We searched 9 films with (11-20) faces for one with an ionisation energy of 6.397 eV, within 0.060 eV, computing the ionisation energy of each candidate in turn with PBE in CP2K. Each structure was first relaxed with PBEsol, and these calculations started from the result. For each candidate the band gap is already known from earlier calculations:

```
candidate         crystal structure             film  band gap (eV)
AgBiS2(11-20)                  R-3m            4.0 Å           1.36
Mg3ZnO4(11-20)                 R-3m            4.5 Å           0.60
HgCdTe2(11-20)                 P3m1            4.6 Å           2.04
Si2GeSn(11-20)                  R3m  8.1 Å, H-capped           1.13
Al2CuSiN4(11-20)              P-6m2            6.3 Å           0.47
ZnHgSeS(11-20)                  R3m            8.1 Å           1.25
LiTaO3(11-20)                   R3c            5.1 Å           3.92
Ge(11-20)                       R-3  6.2 Å, H-capped           1.08
LiAlS2(11-20)                  P3m1            9.4 Å           2.29
```

The choice is guided by earlier results for films with (11-20) faces, in which a larger band gap mostly came with a higher ionisation energy.

Starting with Si2GeSn(11-20), we obtain 4.583 eV.

As this falls short of the target, we moved to LiTaO3(11-20), a crystal with a larger band gap (3.92 eV), which gives 6.390 eV.

With this the target of 6.397 eV is met within the tolerance, and this crystal is the answer.